At which biaxial strain in the (111) plane does the density of CdS (zinc blende) reach 4.78 g/cm³, within 0.01 g/cm³? Calculations with Stillinger-Weber in LAMMPS answer this. Runs are possible at -0.75, 0, +0.75 and +1.5 %, and not at any setting in between.

At 0 %, the first run yields 4.83 g/cm³. It is known that stretching a crystal usually lowers its density. As the value obtained so far is too high, the search moves to +1.5 %, and the result there is 4.72 g/cm³.

Following a straight line through the last two runs, the target lies near +0.68 %. The next run uses +0.75 %, the nearest setting, and gives 4.78 g/cm³. This is within the tolerance of the target, so the search ends after three runs.